Calculations with r2SCAN in the unnamed plane-wave code were used to find, among 10 crystals of space group R-3m, one whose volume per atom is 21.89 Å³, within 0.50 Å³. One candidate was calculated at a time.

For each candidate, the mean atomic mass, which was known beforehand, is given in the following table.

```
candidate  mean atomic mass (u)
Ge2TeS                     76.2
TiCo                       53.4
GaP                        50.3
RbKF2                      40.6
NiO2                       30.2
Ta                        180.9
Cu                         63.5
Sb                        121.8
K2CaC2O6                   21.7
MgO2                       18.8
```

Among crystals of space group R-3m, earlier results indicate that the volume per atom is mostly larger where the mean atomic mass is higher. This served as a guide in the search.

The search was started with Cu, which gave 11.50 Å³. Too low a result was obtained, and the next candidate, Ta, was picked for its higher mean atomic mass of 180.9 u. Its result is 21.81 Å³. With this value the target of 21.89 Å³ is reached within the tolerance, and this crystal was taken as the answer after two runs.